The question is at which share of Br replaced by I the lattice parameter b of YCBr (single layer) comes to 7.0821 Å, within 0.0100 Å. It was answered by calculations with PBE using GPAW. Only the values 0, 25, 50, 75 and 100 % can be sampled in the calculations.

Initially, a value of 7.2922 Å was obtained at 100 %.

With the first run placed at the end of the range and its value found to be too high, the settings on one side were excluded. The calculation at 75 % followed and gave 7.2173 Å.

A linear estimate from the last two runs places the target near 30 %. The run was made at 25 %, the closest setting available, and gave 7.0795 Å.

This result is within the tolerance, so the search was concluded.